This section looks for the thickness of a film with (100) faces at which the mean nearest-neighbour distance of NaZnSb (P4/nmm) is 2.863 Å, within 0.003 Å. All runs use PBE in GPAW 26.7.0. Calculations can be carried out only at the following settings: 4.5, 6.7, 8.9 and 11.2 Å.

At 8.9 Å, the first run gives 2.847 Å.
A second run at 4.5 Å is needed, as the value is too low and one point does not show the direction. It gives 2.795 Å.
Wrong direction. At 11.2 Å, on the other side, the result is 2.863 Å.
Here the result falls within the tolerance, which concludes the search.